At what biaxial strain in the (100) plane does Li2TiO3 (C2/c) have a density of 3.50 g/cm³, to within 0.01 g/cm³? I find out with calculations in UPET, using PET-MAD-S 1.6. The available settings are limited to -1, 0, +1 and +2 %. No other settings can be run.

The run at +2 % comes first and gives 3.37 g/cm³.

The value so far is too low. Since stretching a crystal usually lowers its density, I move to 0 %, which gives 3.46 g/cm³.

Drawing a straight line through the two latest results, I expect the target at roughly −0.9 %. The nearest setting I can use is −1 %. It gives 3.50 g/cm³.

This is within the tolerance, so I stop here.